We screen 12 chlorine-doped crystals for a change in volume per atom of 1.57 %, within 0.20 %, calculating one candidate after another with PBEsol in the unnamed code.

Earlier calculations give the distance to the site's neighbours of each candidate, listed below.

| candidate | crystal structure | defect | mean distance to neighbours (Å) |
|---|---|---|---|
| GeNi2O4 | spinel | Cl-doped, cell of 56 atoms | 2.261 |
| Se | P3_121 | Cl-doped, −2.25% biaxial strain in the (0001) plane, cell of 27 atoms | 2.591 |
| Al2Ga2GeO8 | C2/m | Cl-doped, cell of 26 atoms | 2.476 |
| WMoN2 | P3m1 | Cl-doped, cell of 32 atoms | 2.316 |
| Zn5CdTe3Se3 | P3m1 | Cl-doped, cell of 36 atoms | 2.642 |
| KY2CuS4 | Cmcm | Cl-doped, cell of 32 atoms | 2.862 |
| Ti5Se4 | I4/m | Cl-doped, cell of 27 atoms | 2.545 |
| La2SeS | P4/mmm | Cl-doped, cell of 32 atoms | 3.051 |
| Ni2SiO4 | spinel | Cl-doped, cell of 28 atoms | 2.143 |
| Ti3Se4 | P6_3/m | Cl-doped, cell of 28 atoms | 2.531 |
| TiV3O8 | Cmmm | Cl-doped, cell of 24 atoms | 2.336 |
| Cu2GeS3 | Imm2 | Cl-doped, cell of 30 atoms | 2.502 |

For chlorine-doped crystals, earlier results show that a larger distance to the site's neighbours mostly goes with a smaller change in volume per atom, and the choice of candidates follows this.

Cl-doped Ti3Se4 comes first and gives -0.53 %. Since the value falls short of the target, Cl-doped GeNi2O4 follows, with a smaller distance to the site's neighbours (2.261 Å) and a result of 2.07 %. A straight line through the last two points meets the target at a distance to the site's neighbours of about 2.313 Å, so Cl-doped WMoN2 (2.316 Å) is next. It gives 2.84 %. The result for Cl-doped WMoN2 moved away from the target, against the rule of thumb, so the distance to the site's neighbours does not decide alone. The search continues. To lower the result, Cl-doped Cu2GeS3 is chosen for its larger distance to the site's neighbours of 2.502 Å. It gives 1.73 %. This is within tolerance of the target, 1.57 %, so this crystal is the one sought. The search took four runs.